For CuScO2 (P-6m2), the task is to locate the pressure that gives a lattice parameter c of 4.247 Å, with a tolerance of 0.001 Å. The runs are done with PBE in Quantum ESPRESSO. We cannot choose the setting freely, because runs are possible only at 0, 2.5, 5 and 7.5 GPa.

Our first run is at 0 GPa. It gives 4.276 Å. Our current result is too high. We know from physics that pressure usually shortens the lattice parameters. This points to 2.5 GPa as the next setting, and the calculation gives 4.271 Å. The change was in the right direction, yet too small. Going further, to 7.5 GPa, gives 4.247 Å. This is within the tolerance of the target, so the search ends here.

The table below lists every run described above, in the order in which it was made.

| pressure (GPa) | c (Å) |
|---|---|
| 0 | 4.276 |
| 2.5 | 4.271 |
| 7.5 | 4.247 |